## Matching a wanted density within crystals that contain aluminium

Which of 11 crystals that contain aluminium has a density of 2.73 g/cm³, within 0.10 g/cm³? The density is calculated with PBE in VASP 6.6.1, one candidate at a time. The table below gives the known mean atomic mass of each candidate.

| candidate | mean atomic mass (u) |
|---|---|
| Al4Co (R-3c) | 33.4 |
| Al3InAs4 (Cm) | 61.9 |
| GaAlAs2 (P1) | 61.6 |
| AlB2P3 (P6_3mc) | 23.6 |
| Al2SiF2 (P-3m1) | 24.0 |
| Al2W3 (P-3m1) | 121.1 |
| Al2N3 (P-3m1) | 19.2 |
| Cs3Al (Cu3Au type) | 106.4 |
| AlAs4 (I4/mmm) | 65.3 |
| Al2Cu3 (P-3m1) | 48.9 |
| Ba3Al (I4/mmm) | 109.7 |

The choice follows a trend seen in earlier results for crystals that contain aluminium. Those with a higher mean atomic mass mostly have a higher density.

For Al2Cu3, the first candidate, the density is 5.89 g/cm³.

The value exceeds the target. A lower mean atomic mass is called for. Al2N3 has 19.2 u and gives 2.45 g/cm³.

The last two results suggest, on a straight line, a mean atomic mass of about 21.6 u. So AlB2P3 comes next, with 23.6 u. It gives 2.70 g/cm³.

This is the crystal that was sought.